Here we search 10 crystals that contain aluminium for an effective hole mass of 0.176 mₑ, allowing 0.010 mₑ either way. Every calculation is an SCAN run in GPAW 26.7.0, made for one candidate before moving on. The crystal structures had been relaxed beforehand with PBE. Earlier calculations have provided the band gap for every candidate. These are collected in the following table.

| candidate | band gap (eV) |
|---|---|
| Al3SbAsP (P3m1) | 0.819 |
| Al3As2P (Imm2) | 1.778 |
| AlGaInN3 (Cm) | 1.621 |
| Al4As3P (Cc) | 1.771 |
| Al2AsP (R3m) | 1.718 |
| Al3GaAs3P (Cm) | 1.704 |
| AlGa2AsPN (C222_1) | 1.062 |
| AlIn5P6 (P3m1) | 1.061 |
| Al2Ga4SbAs2P3 (Cm) | 0.880 |
| Al2Ga4Sb2AsP3 (Cm) | 0.619 |

We are guided by earlier results for crystals that contain aluminium: within this group, a larger band gap mostly goes with a larger effective hole mass.

1. Starting with AlGaInN3, the calculation gives 0.518 mₑ.
2. To bring the value down, we move to Al2Ga4Sb2AsP3, whose band gap of 0.619 eV is smaller. Its result is 0.172 mₑ.

This crystal is therefore the one we wanted, found after two runs.